**Finding a target volume per atom among crystals of space group R3m that contain sulfur**

There are 12 crystals of space group R3m that contain sulfur to choose from, and the goal is a volume per atom of 20.092 Å³ within 0.400 Å³. Candidates are calculated in turn with LDA in CP2K.

The table below gives the known mean atomic mass of each candidate.

```
candidate   mean atomic mass (u)
Zn3Cd2S5                   58.13
K2SI3Br3                   81.19
In2CS                      68.43
TiSn3Te4S4                 86.89
Cd5Hg2S7                   84.83
GeBi2Te2S2                115.70
GaSbTe2S                   95.75
CdSnSeS                    85.54
ZnSiPbS4                   61.27
Mg5Te4S                    66.40
GaS                        50.89
CuBiS2                     84.16
```

For crystals of space group R3m that contain sulfur, earlier results link a higher mean atomic mass to a larger volume per atom in most cases. This is used to pick the next candidate. The search begins with GeBi2Te2S2, which gives 26.786 Å³. The result is above the target, so I moved to a crystal with a lower mean atomic mass, namely CdSnSeS at 85.54 u. It gives 22.599 Å³. Drawing a straight line through the last two results gives a mean atomic mass of roughly 67.48 u. The closest remaining match is In2CS at 68.43 u, with a result of 20.128 Å³. That result is within the tolerance of the target, so this is the crystal the search was after.